This search asks which pressure gives AlB2As3 (P-6m2) a lattice parameter c of 20.627 Å, within 0.080 Å. The calculations are done with PBE+D3(BJ) in the unnamed plane-wave code. Runs can be done at 0, 2, 4, 6 and 8 GPa, but not at any setting in between or beyond.

We start at 8 GPa and get 19.572 Å.
So far the value is too low. Since pressure usually shortens the lattice parameters, the next setting to try is 4 GPa, which gives 20.171 Å.
Still short of the target in the same direction, we continue to 2 GPa, which gives 20.594 Å.
That is close enough to the target of 20.627 Å, so the search ends after three runs.